**Search over strain along [001] under uniaxial stress for a chosen density of Al4Co2CuPt (P1)**

At which strain along [001] under uniaxial stress does the density of Al4Co2CuPt (P1) reach 7.918 g/cm³, within 0.005 g/cm³? I answer this with PET-OMAD-S calculations in UPET 0.3.1. Runs are possible at -0.8, 0, +0.8 and +1.6 %, and at no settings outside this list.

The run at 0 % comes first and gives 7.903 g/cm³. At this point the result was too low. It is known that stretching a crystal usually lowers its density, so the next run used -0.8 % and gave 7.930 g/cm³. Neither -0.8 % nor 0 % is close enough, although the target of 7.918 g/cm³ lies between their results and no setting sits between them. The better of the two is -0.8 % at 7.930 g/cm³. Drawing a straight line between the two results, I estimate about -0.44 %.